# Target minimum direct gap of GaInSe2 (single layer) by varying the biaxial strain in its plane

We searched for the biaxial strain in its plane that brings the minimum direct gap of GaInSe2 (single layer) to 1.68 eV within 0.02 eV, using LAK in VASP. We can run at 0, +0.75, +1.5 and +2.25 % and at no other setting.

First result: 1.94 eV, at 0 %. With the first run at an extreme setting and its value too high, the search can only continue to one side. +1.5 % gives 1.67 eV.

This lies close enough to the target of 1.68 eV, and the search is complete after two runs. Between the runs, an interpolation puts exactly 1.68 eV near +1.444 %.